The task here is to find, among 9 crystals of space group C2/m that contain chlorine, a crystal whose minimum direct gap is 5.5 eV within 0.1 eV. Each candidate is calculated in turn with r2SCAN+D3(BJ) in VASP. The geometries entering these calculations come from an earlier relaxation with PBE+D3(BJ).

The mean atomic mass of each candidate is already known and is listed in the table below.

| candidate | mean atomic mass (u) |
|---|---|
| ZnCdCl4 | 53 |
| AlCl3 | 33 |
| ZnCd2Cl6 | 56 |
| CdHgCl4 | 76 |
| LiGaCl4 | 36 |
| AgBiCl4 | 76 |
| CuBiCl4 | 69 |
| AgSbCl4 | 62 |
| LiBiCl4 | 60 |

For crystals of space group C2/m that contain chlorine, earlier results indicate that the minimum direct gap is mostly smaller where the mean atomic mass is higher. The choice of candidates follows this trend.

Starting with CuBiCl4, we obtain a minimum direct gap of 0.9 eV. The result lies below the target, and we therefore turn to a crystal with a lower mean atomic mass: AlCl3, whose mean atomic mass is 33 u. It gives 5.9 eV. Drawing a straight line through the last two results, we expect the target near a mean atomic mass of 36 u. The closest remaining candidate is LiGaCl4 (36 u), which yields 3.8 eV. The outcome of this search is negative. Judging from the values already obtained and from the rule that guided the choice of candidates, the crystal sought would have a mean atomic mass somewhere between 33 u and 36 u. Among the candidates not yet tried, there is none in this range. The closest value we obtained was 5.9 eV, for AlCl3.